Searching crystals of space group R-3c for a chosen minimum direct gap

This search goes through 13 crystals of space group R-3c, calculating one minimum direct gap at a time with r2SCAN in VASP, until one comes within 0.20 eV of 2.21 eV. The crystal structures were relaxed beforehand with PBEsol, a different method from the one used for these calculations. For every candidate, the mean atomic mass is already known. It is given in the following table.

| candidate | mean atomic mass (u) |
|---|---|
| AlBiO3 | 56.8 |
| Sr4PtO6 | 58.3 |
| Ba4ZrO6 | 67.0 |
| ZnCO3 | 25.1 |
| YAlSe3 | 70.6 |
| In2S3 | 65.2 |
| Ba4PtO6 | 76.4 |
| LaAlO3 | 42.8 |
| Zn3AuSbO6 | 55.5 |
| Sc2O3 | 27.6 |
| Al2S3 | 30.0 |
| Ga2S3 | 47.1 |
| Cr2O3 | 30.4 |

In earlier results for crystals of space group R-3c, the mean atomic mass and the minimum direct gap mostly move in opposite directions, so a higher mean atomic mass points to a smaller minimum direct gap. This guides the choice.

For AlBiO3, the first candidate, the calculated minimum direct gap is 3.12 eV. Too high. The next choice is Ba4ZrO6, with a higher mean atomic mass of 67.0 u, and it yields 3.61 eV. The result for Ba4ZrO6 moved away from the target, against the rule of thumb. So the mean atomic mass is not all that counts. The search goes on. Since the result is above the target, we look for a higher mean atomic mass. Ba4PtO6, at 76.4 u, gives 2.26 eV. This result meets the tolerance, so this crystal is the one we wanted.